The target is a maximum zone-centre phonon frequency without LO shift of 251 cm⁻¹ for CdHgSeS (P3m1), with an accepted deviation of 1 cm⁻¹. The required biaxial strain in the (0001) plane is found from a series of LDA calculations in Quantum ESPRESSO 7.5. No setting other than -1, 0, +1 and +2 % can be used in a run.

At 0 %, a value of 261 cm⁻¹ is obtained in the first run. Because a single run gives no indication of how the setting should be changed to lower the value, a second run is performed at +2 %. The result is 251 cm⁻¹. The search therefore ends, the target of 251 cm⁻¹ having been reached within the tolerance after two runs.